We search 14 crystals that contain rhodium for a net spin moment per atom of 1.763 μB, within 0.070 μB. Each candidate needs its own calculation. These use PBE+U in VASP.

Previous calculations provide the volume per atom for all candidates. They are listed in the following table.

| candidate | volume per atom (Å³) |
|---|---|
| NaCrRhO4 (Imma) | 12.02 |
| Gd2Ga8Rh (P4/mmm) | 19.26 |
| Gd10Cd3Rh (P6_3/mmc) | 29.47 |
| SrCo3Rh4O12 (Im-3) | 10.51 |
| V2RhMoO8 (C2/m) | 12.43 |
| Gd6Rh4Te15 (C2/m) | 28.41 |
| CsFeRhF6 (Imma) | 16.86 |
| EuAu2RhSi2 (Cmmm) | 18.81 |
| Gd2Rh2Ru3B4 (Pbam) | 12.96 |
| Gd2Rh5C4 (Fmmm) | 13.43 |
| Na3V3RhO8 (C2/m) | 11.57 |
| NiRhPb3O6 (R-3c) | 14.52 |
| Cr2RhP2O10 (P2_1/c) | 11.74 |
| EuRh2Si (P6_3/mmc) | 17.75 |

Earlier results for crystals that contain rhodium show a trend. Those with a larger volume per atom mostly have a larger net spin moment per atom. We use this to choose the next candidate.

Gd2Ga8Rh is calculated first. Its net spin moment per atom is 0.000 μB. We are below the target. Next is Gd6Rh4Te15, with a larger volume per atom of 28.41 Å³. Its result is 1.714 μB. This crystal meets the tolerance. The search ends after two runs.